## Finding the biaxial strain in the (11-20) plane that gives Y2ScInN4 (R3m) the volume per atom I want

The aim is to locate the biaxial strain in the (11-20) plane for which the volume per atom of Y2ScInN4 (R3m) comes to 13.398 Å³ within 0.010 Å³, using PBE in VASP. The choice is restricted to -0.5, 0, +0.5 and +1 %, since those are the only settings at which runs can be made.

At 0 %, the first result is 13.496 Å³. Because stretching a crystal usually gives it more volume, a result that is too high points toward -0.5 %. Running that setting gives 13.400 Å³. That is within the tolerance of the target, so the search stops here.